# Looking through crystals that contain lead for a given volume per atom

We have 17 crystals that contain lead and want one whose volume per atom is 14.78 Å³, plus or minus 0.80 Å³. One candidate at a time, we calculate it with MACE-MPA-0 in MACE 0.3.16. The table gives the mean atomic mass for each candidate, which we have already.

| candidate | structure | mean atomic mass (u) |
|---|---|---|
| HfTi2PbO6 | P4/mmm | 58 |
| GaPb | I-4m2 | 138 |
| CaZrTiPbO6 | F-43m | 48 |
| GePbO4 | I4_1md | 57 |
| Ga4SiPb | R3m | 86 |
| SrCa3Ti2Pb2O12 | P-4 | 45 |
| AlGaPbTe4 | I222 | 116 |
| Sr2SnPbO6 | Fm-3m | 60 |
| GeSnPb8C6 | F-43m | 120 |
| Ca3Li3CdPb | R-3m | 58 |
| ZrRuPb2O6 | R3m | 70 |
| VPb2BiO6 | P4/mmm | 77 |
| HgPbS2 | P-4m2 | 118 |
| NdAuPb | P6_3mc | 183 |
| TiPbS3 | Amm2 | 70 |
| SnPb3S4 | Cmmm | 109 |
| Si2Ge2SnPb | Cm | 88 |

For crystals that contain lead, the mean atomic mass and the volume per atom have mostly risen together in earlier results: a higher mean atomic mass, a larger volume per atom. That tells us where to look next. We start with Ga4SiPb, and its volume per atom comes out at 22.00 Å³. The result is above the target, so we pick a crystal with a lower mean atomic mass, namely CaZrTiPbO6 at 48 u, and get 13.36 Å³. A linear estimate from the last two results points to a mean atomic mass of roughly 54 u. So we take GePbO4, whose mean atomic mass is 57 u, and get 12.26 Å³. The rule of thumb doesn't hold for GePbO4: the result got further from the target, so other things matter besides the mean atomic mass. We're under the target, so the next candidate should have a higher mean atomic mass. ZrRuPb2O6 has 70 u, and it comes out at 13.89 Å³. If we draw a straight line through the last two points, the target sits at a mean atomic mass near 77 u. The closest remaining candidate is VPb2BiO6, at 77 u, which gives 14.77 Å³. This is close enough to the target of 14.78 Å³, so the search can stop with this crystal.